For AlB2AsP2 (P3m1), which biaxial strain in the (10-10) plane brings the volume per atom to 14.719 Å³, within 0.030 Å³? We calculate it with PBEsol, using the unnamed plane-wave code. Any run has to use one of 0, +1, +2 and +3 %. Settings in between are not available.

The first calculation is at 0 %, and it gives 14.500 Å³.

So far the result is too low. The physics helps here: stretching a crystal usually gives it more volume. Following that, we run +1 % and obtain 14.707 Å³.

That is inside the tolerance. No further runs are needed.